For CdS (NiAs type), the biaxial strain in the (11-20) plane is sought at which the minimum direct gap comes to 0.292 eV (within 0.010 eV). Calculations with PBE in VASP were used for this. Apart from 0, +1, +2 and +3 %, no settings are accessible to the runs.

At 0 %, a value of 0.529 eV is obtained. A result that is too high at the edge of the range leaves only one direction open. Accordingly, +1 % was chosen next, giving 0.437 eV. The linear estimate based on the last two points is about +2.6 %. Since +3 % is the nearest setting that can be used, it was run next and yields 0.286 eV. With this, the tolerance is satisfied and the search was stopped.

The table below lists every run mentioned above, in the sequence in which the runs were made.

\begin{tabular}{lr}
\hline
strain (\%) & minimum direct gap (eV) \\
\hline
0 & 0.529 \\
1 & 0.437 \\
3 & 0.286 \\
\hline
\end{tabular}